## Finding the right pressure for the density of MgSn5O6 (Cm)

For MgSn5O6 (Cm), we want a density of 6.7 g/cm³ (within 0.1 g/cm³) and ask which pressure gives it. Calculations with MACE-MPA-0+D3(BJ) in MACE were used to find out. Only the settings 0, 5, 10 and 20 GPa were possible for the runs.

The first run, at 0 GPa, gives 5.5 g/cm³.

Our current value is too low. From physics we expect that pressure raises the density. Following that, we chose 10 GPa, and it gave 6.6 g/cm³.

We stopped here, since this result is within the tolerance. In total the search took two runs.